### Matching a wanted formation energy among crystals of three elements

Goal: find which of 13 crystals of three elements has a formation energy of -0.57 eV/atom, within 0.10 eV/atom. Candidates are calculated one at a time with WC in SIESTA 5.4.2. Earlier calculations have already provided the mean nearest-neighbour distance of every candidate:

```
candidate,structure,mean nearest-neighbour distance (Å)
K2BrCl,R-3m,3.186
SiGeO4,I4_1md,1.799
Mg2Mn3O8,C2/m,1.903
ScInN2,C2/c,2.244
LaTaO4,Cmmm,2.050
MgNiCu,P3m1,2.541
NiPtSi2,Pmn2_1,2.354
SrHfO3,R-3c,2.162
TaNb3N4,Pmm2,2.213
CaHgO2,R-3m,2.066
Ti2N2O,I4/mmm,1.884
Au2ClO3,R-3m,2.192
MgSc2S4,spinel,2.490
```

Earlier results for crystals of three elements show that those with a larger mean nearest-neighbour distance mostly have a higher formation energy. This guides the choice.

1. MgNiCu comes first and gives 0.16 eV/atom.
2. Since the value is too high, we pick ScInN2, whose mean nearest-neighbour distance is smaller at 2.244 Å. The result is -1.16 eV/atom.
3. A linear estimate from the last two results places the target near a mean nearest-neighbour distance of 2.377 Å. The closest remaining candidate is NiPtSi2, at 2.354 Å, which gives -0.60 eV/atom.

That matches the target of -0.57 eV/atom, so this crystal is the one sought. The search ends after three runs.